**Searching among films that contain germanium for a prescribed minimum direct gap**

Calculations with Quantum ESPRESSO 7.5, using PBEsol, are performed candidate by candidate in order to find which of 11 films that contain germanium has a minimum direct gap of 2.092 eV, within 0.080 eV.

For each candidate the mean nearest-neighbour distance has been computed before, and the results are set out here.

| candidate | crystal structure | film | mean nearest-neighbour distance (Å) |
|---|---|---|---|
| Ge2Sb2Te5(010) | Cm | 6.0 Å | 2.74 |
| GeO2(100) | rutile | 4.4 Å | 1.82 |
| PtGeSe(100) | Pca2_1 | 6.0 Å | 2.40 |
| Al2Ga2GeO8(001) | C2/m | 15.2 Å | 1.83 |
| CdGeO3(11-20) | R-3c | 5.3 Å | 1.92 |
| Sc2GeTe3Se(100) | Imm2 | 11.4 Å | 2.68 |
| SiGeO4(100) | Cmmm | 9.1 Å | 1.77 |
| ZnGeN2(100) | Pna2_1 | 8.2 Å | 1.83 |
| SnGeSiC(11-20) | P3m1 | 3.7 Å | 1.99 |
| Si2GeN4(010) | P2_1/m | 6.0 Å | 1.69 |
| K2GeF6(10-10) | P-3m1 | 14.6 Å | 2.03 |

The choice is guided by earlier results for films that contain germanium, in which the minimum direct gap is mostly smaller where the mean nearest-neighbour distance is larger. The calculation for K2GeF6(10-10), the first candidate, yields 6.008 eV. The value lies above the target, and Ge2Sb2Te5(010), whose mean nearest-neighbour distance of 2.74 Å is larger, is tried next. The result is 0.527 eV. The value lies below the target, and PtGeSe(100), whose mean nearest-neighbour distance of 2.40 Å is smaller, is tried next. The result is 1.256 eV. The search therefore closes here. For the wanted crystal, the evidence gathered thus far and the guiding rule indicate a mean nearest-neighbour distance somewhere between 2.03 Å and 2.40 Å, and no remaining candidate has one in that interval. The nearest value obtained was 1.256 eV, for PtGeSe(100).